Among 9 sulfur-doped crystals that contain selenium, we look for a gap between filled and empty levels of 1.9 eV, within 0.1 eV. One candidate at a time, PBEsol calculations in GPAW 26.7.0 give the gap between filled and empty levels.

We start from the distance to the site's neighbours of each candidate, which earlier calculations provide. These values appear in the table below.

| candidate | crystal structure | defect | mean distance to neighbours (Å) |
|---|---|---|---|
| Na3AsSe3 | P2_13 | S-doped, cell of 28 atoms | 2.27 |
| GaSe | – | S-doped, sheet, cell of 36 atoms | 2.37 |
| Ge2SnTe2Se | P3m1 | S-doped, cell of 24 atoms | 2.87 |
| SrLi4Se2I2 | P4/mmm | S-doped, cell of 36 atoms | 3.03 |
| LiSbSe2 | – | S-doped, sheet, cell of 32 atoms | 2.70 |
| K3BaSe2Cl | P4/mmm | S-doped, cell of 28 atoms | 3.08 |
| Sc2Ge3Te3Se3 | C2/m | S-doped, cell of 33 atoms | 2.78 |
| ZnSe2 | Pa-3 | S-doped, cell of 24 atoms | 2.48 |
| MgSc2Se4 | I4_1/amd | S-doped, cell of 28 atoms | 2.55 |

Earlier results for sulfur-doped crystals that contain selenium show that those with a larger distance to the site's neighbours mostly have a smaller gap between filled and empty levels. We use this to guide the choice. We start with S-doped LiSbSe2, which gives 0.2 eV. Since the value is too low, we try S-doped Na3AsSe3, which has a smaller distance to the site's neighbours (2.27 Å). It gives 2.0 eV. This crystal matches the target of 1.9 eV, and the search ends.